**Number of layers as a control on the minimum direct gap of SnSeS (P3m1)**

We sought the number of layers at which the minimum direct gap of SnSeS (P3m1) reached 0.9 eV to within 0.1 eV, using r2SCAN calculations in VASP. Structural relaxation had been done separately, with PBE+D3(BJ). The available runs covered 1, 2, 3 and 5 layers and no other settings.

We started at 3 layers, which gave 1.3 eV. Too high, with no direction known from one run: the next run was at 1 layer and gave 1.7 eV. The previous step led away from the target, so 5 layers came next. It gave 0.9 eV. This was within the tolerance, and the search ended after three runs.